### Which biaxial strain in the (001) plane gives SnSeS (Cm) the density we want?

The goal is to find the biaxial strain in the (001) plane that brings the density of SnSeS (Cm) to 5.28 g/cm³, with a tolerance of 0.01 g/cm³. Each run is a PBE+D3(BJ) calculation in CP2K 2026.2. In this exercise, calculations are limited to -1.6, -0.8, 0, +0.8 and +1.6 %.

The first run, at -0.8 %, gives 5.31 g/cm³. So far the value is too high. Since stretching a crystal usually lowers its density, the next run uses +0.8 %, which gives 5.24 g/cm³. A straight line through the last two runs reaches the target at about -0.11 %. The nearest available setting is 0 %, which gives 5.28 g/cm³. The result is within the tolerance, and the search is finished after three runs.

Here are all of these runs together, in the order we carried them out.

```
strain (%)  density (g/cm³)
-0.8                   5.31
0.8                    5.24
0                      5.28
```